At which shear strain between [010] and [001] does the band gap of TiO2 (Pbca) come to 2.74 eV, within 0.01 eV? This is answered with r2SCAN in VASP. Runs are available only at 0, +1.8, +3.6 and +5.4 %.

A first run is made at 0 %. The result is 2.68 eV.

The opening run used the extreme setting at one end. Its result was too low. So the search moves inward to +3.6 %. This gives 2.73 eV. At +3.6 %, the value is 2.73 eV. This meets the target.